### Locating a desired electron affinity among single layers that contain chlorine

I searched 12 single layers that contain chlorine for an electron affinity of 3.83 eV within 0.08 eV. The electron affinity of each candidate was computed individually with LDA in VASP 6.6.1. I list below the band gap of the candidates, as known from earlier calculations.

| candidate | band gap (eV) |
|---|---|
| MgCl2 | 6.05 |
| NiCl2 | 0.56 |
| Cd2I2BrCl | 2.33 |
| CdCl2 | 3.94 |
| Cd2I3Cl | 2.10 |
| HgCl2 | 2.41 |
| ZnCd3Cl8 | 4.03 |
| CrClO | 0.43 |
| ZrHfN2Cl2 | 2.08 |
| CrCl3 | 1.41 |
| ZnCl2 | 4.60 |
| Cd2Br3Cl | 3.31 |

In earlier results for single layers that contain chlorine, those with a larger band gap mostly had a smaller electron affinity. I relied on this when choosing the next candidate.

A first calculation for Cd2I3Cl gave 4.26 eV. This is too high, so I turned to a crystal with a larger band gap: Cd2Br3Cl, whose band gap is 3.31 eV. It gave 4.00 eV. A straight line through the last two results put the target at a band gap of about 4.10 eV. Of the remaining candidates, ZnCd3Cl8 came nearest (4.03 eV) and gave 3.87 eV. With this result inside the tolerance, this crystal is the one sought, found after three runs.